This entry searches 11 crystals that contain tin for one with a formation energy of -1.68 eV/atom, allowing 0.02 eV/atom. I calculate candidates in turn with PBE+D3(BJ), using VASP 6.6.1.

The following table shows the volume per atom of the candidates, as obtained in earlier calculations.

| candidate | volume per atom (Å³) |
|---|---|
| ZrSnP2I2 (Pm) | 27.5 |
| ZnSnS3 (R3c) | 20.0 |
| MgSn2O3 (Cmc2_1) | 16.9 |
| TiNbSnSe6 (Cm) | 22.5 |
| TaMo2SnSe8 (P-6m2) | 21.4 |
| HfTiSn3Se5S5 (P3m1) | 23.0 |
| Hf2SnSe3S3 (Cm) | 23.5 |
| ZnSnTeSe (R3m) | 29.8 |
| NbSnS4 (P3m1) | 20.6 |
| HfSnTe3S (Pm) | 29.2 |
| Ti2Sn2Te3S5 (Pm) | 23.7 |

For crystals that contain tin, earlier results suggest that a larger volume per atom mostly goes with a higher formation energy, and the choice of candidates follows this. First candidate: TaMo2SnSe8, with a formation energy of -0.50 eV/atom. Since the value is too high, a smaller volume per atom is needed. ZnSnS3 has 20.0 Å³ and gives -0.53 eV/atom. That is too high, so the next candidate should have a smaller volume per atom: MgSn2O3, with 16.9 Å³. It gives -1.67 eV/atom. That matches the target of -1.68 eV/atom, and the search stops after three runs.